Target for AlGaIn2O6 (R3): a band gap of 4.003 eV, within 0.020 eV. I change the biaxial strain in the (0001) plane and calculate each setting with PBE0@PBE in GPAW. The crystal structures had been relaxed with PBE before these calculations. I can only run the calculations at -1.6, -0.8, 0, +0.8 and +1.6 %.

The first run, at 0 %, gives 4.109 eV. The value is above the target. To find out which way to move, I ran +0.8 %, which gives 4.001 eV.

This is within tolerance, so the search ends after two runs. For exactly 4.003 eV, interpolation between runs gives a setting of about +0.785 %.